Our search covers 12 sheets that contain tin. The target is a minimum direct gap of 0.711 eV with a tolerance of 0.070 eV. Each step is one calculation with PBEsol in SIESTA 5.4.2.

Before we begin, it helps to see what is known. Earlier calculations give the following mean nearest-neighbour distances for the candidates.

```
candidate	mean nearest-neighbour distance (Å)
Cd2Sn2P2IBr	2.7464
SnPb3Se2S2	2.7410
SnO2	2.1274
SnPbO2	2.2344
Hf2SnS6	2.5153
SnSe	2.7338
YSnSbTe4	3.0483
HfSn2S6	2.5618
ScSnSbTe4	2.9931
Sn2Pb2P2IBr	2.7412
Ge3SnSe2S2	2.5206
ZrSn2S6	2.5694
```

A trend from earlier results guides the choice. Among sheets that contain tin, those whose mean nearest-neighbour distance is larger mostly have a minimum direct gap that is smaller.

1. The first candidate is SnO2, which gives 2.978 eV.
2. That is too high, so next we pick a crystal with a larger mean nearest-neighbour distance: ScSnSbTe4, at 2.9931 Å. It gives 0.653 eV.

That value is near enough to the target, and we stop here with this crystal.